Calculations with PET-OMAD-S in UPET 0.3.1 are carried out at several values of the strain along [010] under uniaxial stress until the density of Zr2NbRu3Si3 (Amm2) lies within 0.01 g/cm³ of 8.14 g/cm³. Calculations are available at the following settings only: -3, -2, -1 and 0 %.

A first run at -2 % gives 8.11 g/cm³. The search has so far produced a value that is too low. Because stretching a crystal usually lowers its density, it proceeds to -3 %, where the result is 8.14 g/cm³. The result meets the target within the tolerance, and the search stops here, after two runs.